**Crystals of two elements: selection by shear modulus**

Among 13 crystals of two elements, we look for one with a shear modulus of 55 GPa ± 6 GPa. Candidates are calculated one by one with optB88-vdW in CP2K.

From earlier calculations, the candidates have the following mean nearest-neighbour distances:

| candidate | mean nearest-neighbour distance (Å) |
|---|---|
| YZn (CsCl type) | 3.091 |
| BP (wurtzite) | 1.967 |
| TaSi (rock salt) | 2.580 |
| GaAs (zinc blende) | 2.502 |
| LaAg (CsCl type) | 3.325 |
| LaB6 (Pm-3m) | 1.861 |
| TaAs (WC type) | 2.640 |
| PdTe (NiAs type) | 2.858 |
| PdP2 (Pa-3) | 2.279 |
| TaC (zinc blende) | 2.088 |
| SiGe (Cm) | 2.404 |
| SiC (zinc blende) | 1.895 |
| SiO2 (CdI2 type) | 1.807 |

Guide: among crystals of two elements, earlier results link a larger mean nearest-neighbour distance with a lower shear modulus in most cases.

For PdTe, the first candidate, the shear modulus is 20 GPa. Too low, so next a crystal with a smaller mean nearest-neighbour distance: GaAs, at 2.502 Å. It gives 38 GPa. Linear estimate from the last two results: mean nearest-neighbour distance about 2.166 Å. The nearest remaining candidate, TaC at 2.088 Å, gives 86 GPa. The last two results give a linear estimate of about 2.355 Å for the mean nearest-neighbour distance. Among the rest, SiGe (2.404 Å) is nearest. It gives 55 GPa. The search is over: this is the crystal sought. Total: four runs.